### Searching crystals that contain zinc for a chosen Young's modulus

Out of 10 crystals that contain zinc, one with a Young's modulus of 48.3 GPa is sought, within 0.3 GPa. Each candidate is calculated in turn with bond-order in LAMMPS.

Earlier calculations give the mean nearest-neighbour distance for each candidate, as listed below.

```
candidate           mean nearest-neighbour distance (Å)
ZnCd2Te3 (Cmc2_1)                                 2.686
Zn3CdTe4 (P-43m)                                  2.645
ZnCdTe2 (I-42d)                                   2.667
ZnCd3Te4 (P-43m)                                  2.705
ZnTe (zinc blende)                                2.611
ZnCd2Te3 (Cm)                                     2.691
ZnCd7Te8 (P3m1)                                   2.748
Zn2CdTe3 (C222_1)                                 2.650
ZnCdTe2 (P-4m2)                                   2.675
ZnCdTe2 (P3m1)                                    2.667
```

In crystals that contain zinc, as earlier results show, the Young's modulus mostly falls as the mean nearest-neighbour distance rises: a larger mean nearest-neighbour distance goes with a lower Young's modulus. This guides the search.

1. The search starts with ZnCdTe2 (I-42d), which gives 53.1 GPa.
2. Since the value is too high, ZnCd3Te4 is chosen next for its larger mean nearest-neighbour distance, 2.705 Å. It gives 47.2 GPa.
3. A linear estimate through the last two points gives a mean nearest-neighbour distance of about 2.698 Å. The nearest candidate still untried is ZnCd2Te3 (Cm), at 2.691 Å, and it gives 48.4 GPa.

This crystal is the one that was looked for, and the search ends after three runs.